Question: which of 8 films that contain gallium reaches an electron affinity of 4.0 eV, to within 0.1 eV? Candidates are run one after another with BLYP in SIESTA 5.4.2. These calculations start from structures that were relaxed with PBEsol beforehand. Here is the band gap for each candidate, taken from earlier calculations.

| candidate | crystal structure | film | band gap (eV) |
|---|---|---|---|
| GaAlAs2(11-20) | R3m | 12.0 Å | 1.149 |
| AlGaO3(0001) | R-3 | 17.7 Å | 3.896 |
| Ga3SbAs2(010) | Cc | 3.6 Å | 1.532 |
| Ga3SbAsP(11-20) | P3m1 | 4.1 Å | 1.478 |
| GaInAs2(11-20) | P3m1 | 6.2 Å | 0.887 |
| GaCuO2(100) | Pna2_1 | 10.7 Å | 0.278 |
| Ga2O3(0001) | R-3c | 9.0 Å | 2.878 |
| NbGaO4(100) | I-4m2 | 7.6 Å | 2.928 |

In earlier results for films that contain gallium, the ones with a larger band gap have mostly had a smaller electron affinity. We use this to pick the next candidate.

1. First up is Ga2O3(0001). Its electron affinity comes out at 3.8 eV.
2. Too low. We move to a smaller band gap and try Ga3SbAs2(010) (1.532 eV), which gives 3.2 eV.
3. The rule of thumb fails for Ga3SbAs2(010), whose result is further from the target. So the band gap alone isn't enough, and the search continues. Since that is too low, we pick GaCuO2(100), whose band gap is smaller at 0.278 eV. Its result is 4.6 eV.
4. Going by a linear estimate through the last two results, the target needs a band gap of about 0.815 eV. Next is GaInAs2(11-20), closest at 0.887 eV, which gives 4.0 eV.

This crystal is the one we were after, and the search ends.